This section finds the strain along [1-100] under uniaxial stress that gives SiGe (wurtzite) a density of 3.955 g/cm³, within 0.005 g/cm³. All runs used r2SCAN as implemented in the unnamed code. Only -2, -1, 0, +1 and +2 % are available as settings for the runs.

The run at +1 % gives 3.900 g/cm³.

The current result is too low. Because stretching a crystal usually lowers its density, the search moved to 0 %, which gave 3.926 g/cm³.

The linear estimate is −1.1 %. The nearest setting we can use is −1 %. It gives 3.952 g/cm³.

The search stops here, since the result matches 3.955 g/cm³ within the tolerance.